At which pressure does the band gap of Sb2TeSe2 (R-3m) reach 0.359 eV, within 0.010 eV? Calculations with r2SCAN+D3(BJ) in the unnamed code answer this. The available runs use 0, 0.5, 1 and 2 GPa, and nothing lies in between.

We start at 0.5 GPa and obtain 0.426 eV. We need a second point, because the value is too high and one run does not show the way. At 1 GPa we get 0.365 eV. With this value inside the tolerance, no further run is needed.